**Worked problem: a target density among crystals of the CdI2 type**

From 11 crystals of the CdI2 type, find one with a density of 6.35 g/cm³, to within 0.20 g/cm³. Candidates are calculated singly with PBEsol+D4 in GPAW.

Known in advance is the mean atomic mass of every candidate:

| candidate | mean atomic mass (u) |
|---|---|
| TiS2 | 37 |
| HfS2 | 81 |
| TiSe2 | 69 |
| GeI2 | 109 |
| TaS2 | 82 |
| CrSe2 | 70 |
| MgBr2 | 61 |
| PtS2 | 86 |
| PtSe2 | 118 |
| Ta2N | 125 |
| ZrS2 | 52 |

Since earlier results for crystals of the CdI2 type mostly pair a higher mean atomic mass with a higher density, this trend directs the search. First comes PtSe2. Its density is 10.22 g/cm³. The result lies above the target, so PtS2, whose mean atomic mass is lower at 86 u, is tried. It gives 8.69 g/cm³. From the last two results, a linear estimate points to a mean atomic mass of about 37 u. Of the remaining crystals, TiS2, at 37 u, is nearest. It gives 3.58 g/cm³. A straight line through the last two results puts the target at a mean atomic mass of about 64 u. Of the crystals left, MgBr2 comes nearest (61 u) and gives 3.98 g/cm³. That is too low, so a crystal with a higher mean atomic mass comes next: HfS2, with a mean atomic mass of 81 u. It gives 6.35 g/cm³. This is the crystal that was looked for, so the search ends here.